# Selection by effective hole mass among crystals of three elements

Which of 16 crystals of three elements has an effective hole mass of 2.4 mₑ, within 0.1 mₑ? To answer this, the effective hole mass is computed for each candidate in turn, with LDA in FLEUR MaX-R8.1. These calculations used structures relaxed in advance with PBEsol.

For each candidate, the band gap has been determined in earlier calculations:

| candidate | structure | band gap (eV) |
|---|---|---|
| PtSn3S8 | R-3m | 0.8 |
| SnTeO4 | Cmmm | 0.6 |
| Li4AsH | I4_1/a | 0.9 |
| LuNiP | half-Heusler | 0.5 |
| YGaO3 | R3c | 3.8 |
| MgZnO2 | P-4m2 | 1.9 |
| Li2PtH4 | I4/mmm | 1.6 |
| Ba3SrF8 | Pm-3m | 6.3 |
| CdPbTe2 | P-4m2 | 0.4 |
| MgZnSe2 | P3m1 | 1.5 |
| Y2Se2O | Pnma | 1.6 |
| Sr2TiO4 | I4/mmm | 1.9 |
| Ca2ZnN2 | I4/mmm | 0.7 |
| MgZnO2 | R-3m | 2.6 |
| SiSnC2 | P6_3mc | 1.6 |
| TiNiGe | half-Heusler | 0.7 |

Among crystals of three elements, earlier calculations indicate that those with a larger band gap generally also have a larger effective hole mass, and the selection was made on this basis.

The first calculation, for Ca2ZnN2, yields an effective hole mass of 0.8 mₑ. This result is too low, so a crystal with a larger band gap is taken next: MgZnO2 (R-3m), with 2.6 eV. It gives 1.1 mₑ. The result lies below the target, so Ba3SrF8, whose band gap is larger at 6.3 eV, is calculated next. It yields 2.9 mₑ. Since the result is too high, YGaO3 is chosen next for its smaller band gap of 3.8 eV. Its calculated value is 2.4 mₑ. Its value lies within the tolerance, and it is thus the crystal sought.